BeSe (zinc blende): the strain along [110] under uniaxial stress required for a prescribed volume per atom

For BeSe (zinc blende), we searched for the strain along [110] under uniaxial stress yielding a volume per atom of 17.012 Å³ within 0.020 Å³, with each run calculated at the PBEsol level in VASP. Runs can be carried out only at -2, -1, 0, +1 and +2 %, with no intermediate settings.

We began at 0 %, which yields 16.921 Å³. It is known that stretching a crystal usually gives it more volume. As the value reached so far is too low, the search moves to the side this points to, where +1 % gives 17.017 Å³. Since this is within the tolerance, the search is complete after two runs.